## Choosing the biaxial strain in the (001) plane for a set in-plane stress in Se (Pmma)

This search looks for the biaxial strain in the (001) plane that gives Se (Pmma) an in-plane stress of 3.47 GPa ± 0.40 GPa. The runs are made with r2SCAN+D3(BJ) in VASP. Results can be obtained at -3, -1.5, +1.5 and +3 % only.

At -3 %, the first calculation gives -5.16 GPa. So far the value is too low. It is known that more stretching needs more tensile stress. This points to -1.5 % as the next setting. The result is -2.51 GPa. A linear estimate from the last two runs puts the target at about +1.9 %. The closest setting on offer is +1.5 %. It gives 2.11 GPa. A straight line through the last two runs reaches the target near +2.4 %. The nearest available setting is +3 %, which gives 3.62 GPa. This lies within the tolerance. The search ends after four runs.

All runs are listed below in the order they were made.

```
strain (%)  in-plane stress (GPa)
-3                          -5.16
-1.5                        -2.51
1.5                          2.11
3                            3.62
```